Searching crystals with the wurtzite structure for a given transverse speed of sound

Which of these 9 crystals with the wurtzite structure has a transverse speed of sound of 1.087 km/s, within 0.080 km/s? We find out by calculating one candidate after another with PBEsol in VASP. The table lists the known mean atomic mass of each candidate.

```
candidate  mean atomic mass (u)
CuBr                      71.72
AlSb                      74.37
SiSn                      73.40
AgI                      117.39
CoAs                      66.93
BAs                       42.87
MgS                       28.18
ZnO                       40.69
AgCl                      71.66
```

Earlier results for crystals with the wurtzite structure show that those with a higher mean atomic mass mostly have a lower transverse speed of sound. That guides the choice here.

First candidate: ZnO. Its transverse speed of sound comes out at 2.674 km/s. Too high. So next a crystal with a higher mean atomic mass: SiSn, whose mean atomic mass is 73.40 u. It gives 2.912 km/s. SiSn went the wrong way, against the rule of thumb. The mean atomic mass does not decide everything. We continue. Since that is too high, we pick a crystal with a higher mean atomic mass, namely AgI at 117.39 u. It gives 1.044 km/s. This crystal meets the condition, and the search ends here.